### Finding the biaxial strain in the (010) plane that gives LaNbO4 (C2/c) a set density

The question is which biaxial strain in the (010) plane brings the density of LaNbO4 (C2/c) to 5.976 g/cm³, within 0.007 g/cm³. Each run uses PBEsol in Quantum ESPRESSO 7.5. Only the settings -1, -0.5, 0, +0.5 and +1 % are available for runs.

The first run, at 0 %, gives 6.022 g/cm³. Because stretching a crystal usually lowers its density, a value that is too high points to +0.5 %. That setting gives 5.989 g/cm³.

The last step went the right way but not far enough. At +1 %, further on, the result is 5.955 g/cm³. Between the neighbouring settings +0.5 % and +1 % the result passes 5.976 g/cm³, yet neither result is within tolerance. Closest: +0.5 %, with 5.989 g/cm³. Interpolating linearly gives about +0.69 %.